# Search over biaxial strain in the (001) plane for a target volume per atom in Ni3Sn2Sb2 (Cm)

Calculations with LDA in VASP serve to locate the biaxial strain in the (001) plane at which Ni3Sn2Sb2 (Cm) reaches a volume per atom of 17.039 Å³, within 0.030 Å³. Runs are possible at -2, -1, 0, +1 and +2 % only, so the answer has to be one of these settings.

Starting at 0 %, the calculation gives 17.363 Å³. It is known that stretching a crystal usually gives it more volume. With the current value too high, this points to -2 %, and the result there is 17.031 Å³. This is within the tolerance, and the search ends after two runs.